The aim was to find the strain along [001] under uniaxial stress at which the uniaxial stress of La2LuAlO6 (C2/m) reached 4.57 GPa, within 0.40 GPa. This was determined by calculations with LDA in VASP. Calculations could be carried out only at -1.6, -0.8, +0.8 and +1.6 %.

At -0.8 %, the starting point, the result was -2.17 GPa. The value so far was too low. Since more stretching needs more tensile stress, the next run used +0.8 %, which gave 2.17 GPa. The straight line through the two most recent results crossed the target near +1.68 %. At +1.6 %, the nearest available setting, the result was 4.35 GPa. This was within the tolerance, and the search ended.